# Tuning the mean nearest-neighbour distance of HfO2 (P4_2/nmc) through the biaxial strain in the (001) plane

To find out at which biaxial strain in the (001) plane the mean nearest-neighbour distance of HfO2 (P4_2/nmc) equals 2.095 Å to within 0.002 Å, a series of PBE calculations was run in Quantum ESPRESSO 7.5. Only the settings -2, -1, 0, +1 and +2 % were available for the runs.

A first run was made at 0 % and gave 2.074 Å.

Physics gives a clear hint here: stretching a crystal usually moves its atoms apart. With the value too low, the next setting to try was +2 %, and it produced 2.094 Å. This value is sufficiently close to the target, and so no further runs were needed.